# Determination of the strain along [1-100] under uniaxial stress that gives TaW2MoN4 (P3m1) a specified density

The aim is to determine at which strain along [1-100] under uniaxial stress the density of TaW2MoN4 (P3m1) reaches 13.787 g/cm³, within 0.010 g/cm³. This is addressed with calculations at the SevenNet-l3i5 level in SevenNet. Calculations are available only at -3.6, -2.4, -1.2 and 0 %.

Initially, a run is made at -1.2 %. It returns 13.852 g/cm³.

Stretching a crystal usually lowers its density, as is known. As the value so far is too high, the search continues with 0 %, which produces 13.786 g/cm³.

This satisfies the tolerance. The search therefore ends, having required two runs in total.